Here is how I searched 9 crystals that contain cadmium for an effective hole mass of 0.254 mₑ, to within 0.020 mₑ. Each candidate was calculated separately with HSE06 in VASP.

The table below lists the band gap of each candidate, which I took from earlier calculations.

| candidate | structure | band gap (eV) |
|---|---|---|
| Mg3CdSe4 | P-43m | 2.99 |
| CdSe | zinc blende | 1.50 |
| HfCd4SiO8 | P2/m | 2.73 |
| InCd2CuS4 | I-42m | 1.52 |
| ZnCdSn2Sb4 | I-4 | 0.31 |
| AlCdSbSe | R3m | 1.23 |
| KLiCdTe2 | I-4m2 | 2.19 |
| MgZn2CdS4 | I-42m | 3.19 |
| CdTe | wurtzite | 1.55 |

Among crystals that contain cadmium, a larger band gap has mostly gone with a larger effective hole mass in earlier results. I let that steer which candidate to try.

I began with InCd2CuS4 and found an effective hole mass of 0.519 mₑ. That was too high. I tried AlCdSbSe next, with a band gap of 1.23 eV, which is smaller, and found 0.215 mₑ. Following a straight line through the last two results, the target lies at a band gap of about 1.27 eV. The nearest crystal left is CdSe (1.50 eV), and its result was 0.259 mₑ. That makes this the crystal I was after, matching 0.254 mₑ closely enough.